Target strain normal to the plane for MgZnO2 (P-4m2): search over biaxial strain in the (001) plane

The search looks for the biaxial strain in the (001) plane that brings the strain normal to the plane of MgZnO2 (P-4m2) to 1.29 % within 0.30 %, using SCAN calculations in VASP. Runs are possible only at -2, -1, +1 and +2 %.

At +1 %, the first calculation gives -1.93 %. It is known that a crystal that is stretched in a plane usually gets thinner across it. As the value so far is too low, -2 % is chosen next and yields 2.60 %.

A straight line through the last two runs reaches the target at about -1.1 %. The nearest available setting, -1 %, gives 1.28 %. That is close enough to 1.29 %, and no further runs are made.